Which of 8 crystals of four elements has an effective electron mass of 0.358 mₑ, within 0.020 mₑ? The effective electron mass is calculated for one candidate at a time, with LDA in GPAW. Before these calculations, all structures were relaxed with rVV10.

Earlier calculations give the band gap for every candidate, as shown in the table.

| candidate | structure | band gap (eV) |
|---|---|---|
| Sn4TeSeS2 | Pm | 0.516 |
| Mo4Te3Se4S | Pm | 0.642 |
| GeSnBi4S8 | C2/m | 0.463 |
| TiSnPb2O6 | P4mm | 1.029 |
| Pb4TeSeS2 | Pm | 0.324 |
| Ge3SnSe2S2 | Pm | 0.901 |
| H4CN2O | P2_12_12 | 4.979 |
| Al2B2P3N | P-6m2 | 0.860 |

Among crystals of four elements, a larger band gap mostly goes with a larger effective electron mass, according to earlier results. The search uses this to choose the next candidate.

The first candidate is Mo4Te3Se4S, and its effective electron mass comes out as 0.677 mₑ.

This is too high, so a crystal with a smaller band gap is tried next: Pb4TeSeS2, whose band gap is 0.324 eV. It gives 0.236 mₑ.

A linear estimate from the last two results places the target near a band gap of 0.412 eV. The closest remaining candidate is GeSnBi4S8 (0.463 eV), which yields 0.208 mₑ.

The result for GeSnBi4S8 moved away from the target, against the rule of thumb, so the band gap does not account for everything. The search goes on. Since the value is too low, we turn to Sn4TeSeS2, with a larger band gap of 0.516 eV. The result is 0.351 mₑ.

This is the crystal that was sought, and no further candidates need to be checked.